# The biaxial strain in the (001) plane at which Ba2ZrTiO6 (P4/mmm) reaches a chosen band gap

The task is to find the biaxial strain in the (001) plane at which Ba2ZrTiO6 (P4/mmm) has a band gap of 3.67 eV, to within 0.01 eV. The band gap is calculated with HSE06 in VASP. The geometry of each crystal was taken from a previous relaxation with PBEsol. Only the settings -2.4, -1.2, 0, +1.2 and +2.4 % are available for the runs, so the answer has to be one of these.

Starting at 0 %, we obtain 3.73 eV.

This is too high, and a single run does not show which way to go, so a second run is made at +1.2 %. It gives 3.67 eV.

Since this value lies within the tolerance, no further run is needed.